This search determined the pressure at which the linear thermal expansion coefficient at 300 K of LiBr (rock salt) equalled 16.51 ×10⁻⁶/K within 1.00 ×10⁻⁶/K, using PBEsol in Quantum ESPRESSO. The runs were restricted to the following settings: 0, 5, 10 and 15 GPa.

At 0 GPa, the starting point, the result was 44.07 ×10⁻⁶/K. At the outermost setting, the first run had returned a value above the target. The search continued on the one remaining side with 10 GPa, which gave 16.18 ×10⁻⁶/K.

The target of 16.51 ×10⁻⁶/K was thereby met within the tolerance, and the search ended after two runs. By interpolation between the runs, a result of exactly 16.51 ×10⁻⁶/K would correspond to about 9.88 GPa.